The task is to find, among 9 crystals that contain zinc, a crystal with a band gap of 1.259 eV give or take 0.080 eV. We work through the candidates one by one, using G0W0@PBE in VASP. The structures used here come from an earlier relaxation with r2SCAN.

We already know the mean atomic mass of all candidates, as the following table shows.

```
candidate           structure  mean atomic mass (u)
Zn2GeSnO6                  R3                    42
ZnInSiN3                   Cc                    42
CdZnS2                  P-4m2                    60
Zn2BeSe2S                P3m1                    55
Mg2ZnCdSeS3                Cm                    50
CsZnF3       cubic perovskite                    51
Zn2Hg2SeS3               P3m1                    88
ZnPbS2                  P-4m2                    84
ScZn2Se3F               P-6m2                    62
```

We can use what earlier results tell us about crystals that contain zinc. In these, the ones with a higher mean atomic mass mostly have a smaller band gap, and this steers the search.

We begin with Zn2GeSnO6, which gives 3.149 eV. That is too high, so next we take a crystal with a higher mean atomic mass: ScZn2Se3F, whose mean atomic mass is 62 u. It gives 1.940 eV. The result is above the target. We therefore move to a higher mean atomic mass and try ZnPbS2 (84 u), which gives 1.235 eV. This is the crystal that meets the target, found after three runs.